Candidates: 11 point defects in crystals that contain gallium. Target: a substitution energy of -1.30 eV, within 0.10 eV. Method PBEsol, code VASP, one candidate per run.

Earlier calculations give the change in volume per atom of each candidate:

```json
[
  {"candidate": "ZnGaPS", "crystal structure": "R3m", "defect": "As-doped, cell of 28 atoms", "change in volume (%)": 0.83},
  {"candidate": "GaIn2Sb2As", "crystal structure": "Pmn2_1", "defect": "Sn-doped, cell of 24 atoms", "change in volume (%)": 1.82},
  {"candidate": "AlGa2Sb2As", "crystal structure": "P3m1", "defect": "Cd-doped, cell of 24 atoms", "change in volume (%)": 0.79},
  {"candidate": "AlGa3Sb4", "crystal structure": "Amm2", "defect": "As-doped, cell of 32 atoms", "change in volume (%)": -1.23},
  {"candidate": "Ga4PN3", "crystal structure": "P3m1", "defect": "Mg-doped, cell of 32 atoms", "change in volume (%)": 0.32},
  {"candidate": "GaAlN2", "crystal structure": "Cm", "defect": "C-doped, cell of 24 atoms", "change in volume (%)": 1.12},
  {"candidate": "Ga5InAs4P2", "crystal structure": "P3m1", "defect": "Ge-doped, cell of 36 atoms", "change in volume (%)": 0.77},
  {"candidate": "Al2GaP3", "crystal structure": "Imm2", "defect": "Si-doped, cell of 30 atoms", "change in volume (%)": 0.74},
  {"candidate": "AlGaO3", "crystal structure": "R32", "defect": "Sn-doped, cell of 40 atoms", "change in volume (%)": 2.98},
  {"candidate": "Ga2SbP", "crystal structure": "P3m1", "defect": "Te-doped, cell of 36 atoms", "change in volume (%)": 0.42},
  {"candidate": "Al5GaAs6", "crystal structure": "Pmm2", "defect": "Si-doped, cell of 24 atoms", "change in volume (%)": 0.00}
]
```

For point defects in crystals that contain gallium, previous results link a larger change in volume per atom to a higher substitution energy in most cases, which informs the next choice.

For Sn-doped GaIn2Sb2As, the first candidate, the substitution energy comes out as 0.97 eV. Since the value is above the target, a candidate with a smaller change in volume per atom follows: Mg-doped Ga4PN3, at 0.32 %. Result: -1.24 eV. It matches the target of -1.30 eV. Search complete after two runs.